Which biaxial strain in the (100) plane gives Zr2HfN3 (I4/mmm) a volume per atom of 11.959 Å³, within 0.030 Å³? We find out by calculation with PBEsol in Quantum ESPRESSO. Runs are available only at -2, -1, 0, +1 and +2 %.

We begin at 0 %. The result is 11.649 Å³. So far the value is too low. We know that stretching a crystal usually gives it more volume. The search therefore moves to +2 %. The result is 11.961 Å³. The result is close enough to 11.959 Å³. The search is complete after two runs.